## Search over pressure for a target lattice parameter c in Al6Cu2Ru (I4/mmm)

The search described below seeks the pressure at which Al6Cu2Ru (I4/mmm) has a lattice parameter c of 17.426 Å, within 0.010 Å, with every run done with r2SCAN in VASP 6.6.1. Runs are available at 0, 1.5, 3 and 4.5 GPa and at no other settings, which means the setting in question can only be one of these.

A first calculation at 0 GPa yields 17.567 Å. It is known that pressure usually shortens the lattice parameters. With the current value too high, this pointed the search toward 3 GPa, and the run there gave 17.425 Å. That is close enough to 17.426 Å to fall within the tolerance, and no further runs were needed.